Which of 10 crystals of three elements has a band gap of 3.079 eV, within 0.200 eV? We calculate the band gap with HSE06 in VASP 6.6.1, one candidate at a time. The crystal structures come from an earlier relaxation with r2SCAN.

The mean atomic mass of every candidate is already known:

| candidate | structure | mean atomic mass (u) |
|---|---|---|
| HgHF | P4/nmm | 74 |
| InBSb2 | P3m1 | 92 |
| Zr3SnO8 | Immm | 43 |
| Si4Ge11Sn | Pm | 64 |
| PbTiO3 | Amm2 | 61 |
| SrMg2N2 | P-3m1 | 33 |
| WSe3O12 | R-3 | 38 |
| ScAsO4 | I4_1/amd | 31 |
| Pb8Se5S3 | C2/m | 134 |
| MgGeAs2 | R-3m | 62 |

The choice follows a trend seen in earlier results for crystals of three elements. Those with a higher mean atomic mass mostly have a smaller band gap.

For Zr3SnO8, the first candidate, the calculation gives 4.238 eV. The value is too high. Next comes PbTiO3, with a higher mean atomic mass of 61 u, and it gives 3.104 eV. The result matches the target of 3.079 eV within the tolerance. This is the crystal the search looks for.